The question for this entry: at which biaxial strain in the (001) plane does the volume per atom of TiN (rock salt) reach 9.575 Å³, within 0.020 Å³? We answer it with PBE calculations in VASP 6.6.1. Calculations can be done at -1.5, -0.75, 0, +0.75 and +1.5 %, and at no other setting.

A first calculation at +0.75 % yields 9.701 Å³.

The current result is too high. It helps to recall that stretching a crystal usually gives it more volume. Following that, we moved to 0 %, with a result of 9.589 Å³. That is within the tolerance, so the search ends here.